# Search among crystals of space group R32 that contain oxygen for a given band gap

This search looks for a band gap of 4.26 eV, within 0.20 eV, among 13 crystals of space group R32 that contain oxygen. Each candidate is calculated in turn, using PBE in Quantum ESPRESSO 7.5.

For each candidate, the mean nearest-neighbour distance is known from earlier calculations. The table shows these values.

```
candidate,mean nearest-neighbour distance (Å)
SrSc2NbO6,2.01
BaHfAl2O6,2.02
AlIn2BO6,1.67
LaY3B4O12,1.57
Be2TlBO3F2,1.63
AlInO3,1.99
BaTiAl2O6,1.93
Zr3O,2.27
BaZrAl2O6,2.02
BaSc2B2O7,1.62
LaSc3B4O12,1.54
LiMgOs2O6,1.96
Sc2AlBiO6,1.97
```

The search relies on a rule for crystals of space group R32 that contain oxygen. From earlier results, those with a larger mean nearest-neighbour distance mostly show a smaller band gap. First candidate: BaTiAl2O6. Result: 1.62 eV. The result is below the target. Next is LaY3B4O12, whose mean nearest-neighbour distance is smaller, at 1.57 Å. It gives 3.88 eV. This is too low. So a crystal with a smaller mean nearest-neighbour distance is next: LaSc3B4O12, with 1.54 Å. It gives 4.29 eV. This is the one that was looked for. The search stops after three runs.